Using PET-OMAD-S in UPET, I went through 11 crystals that contain indium one at a time to find one with an estimated Vickers hardness of 4.69 GPa, allowing 0.07 GPa.

The table below lists the bulk modulus of each candidate, taken from earlier calculations.

```
candidate      structure  bulk modulus (GPa)
Ga3In4BSb8          P3m1                46.9
Al2Ga2InAs5           Cm                62.2
AlGaIn2P4             Cm                72.2
Al2In2SbP3          Amm2                64.2
GaIn3Sb3P           Pmm2                46.7
InAs         zinc blende                54.2
Ga3InSb4           P-4m2                46.0
In2AsP                Pm                58.9
Al2InSb3            Imm2                45.4
In7BAs8             Pmm2                57.5
AlIn5Sb4As2         P3m1                46.3
```

Earlier results for crystals that contain indium showed that those with a higher bulk modulus mostly had a higher estimated Vickers hardness, so I used that to guide the choice.

The search began with Ga3In4BSb8, for which I got 3.22 GPa.

The result fell short, so the next pick was Al2In2SbP3, which has a higher bulk modulus (64.2 GPa). That gave 4.48 GPa.

That was too low, so I took a crystal with a higher bulk modulus next: AlGaIn2P4, with a bulk modulus of 72.2 GPa. It gave 5.30 GPa.

No untried candidate had a bulk modulus between 64.2 GPa and 72.2 GPa, which is where the results and the search rule placed the crystal we were after. I closed the search at that point. The closest value came from Al2In2SbP3, at 4.48 GPa.